The aim is to find the strain along [0001] under uniaxial stress that brings the density of states near the Fermi level of Nb2Mo2CN3 (P3m1) to 0.442 states/eV per atom within 0.004 states/eV per atom. We calculate this with PBEsol in VASP 6.6.1. We compute this quantity only at -2.4, -1.2, 0, +1.2 and +2.4 %.

The search begins at 0 %, which yields 0.402 states/eV per atom.

Being too low, this result needs a second run to indicate the direction. At +2.4 %, we obtain 0.358 states/eV per atom.

A straight line through the last two runs reaches the target at about -2.2 %. The nearest available setting, -2.4 %, gives 0.442 states/eV per atom.

With 0.442 states/eV per atom at -2.4 %, the result matches the target of 0.442 states/eV per atom, and the search takes three runs.

We summarize all of these runs below, in the order in which they were made.

<table>
<tr><th>strain (%)</th><th>DOS within 0.2 eV of the Fermi level (states/eV per atom)</th></tr>
<tr><td>0</td><td>0.402</td></tr>
<tr><td>2.4</td><td>0.358</td></tr>
<tr><td>-2.4</td><td>0.442</td></tr>
</table>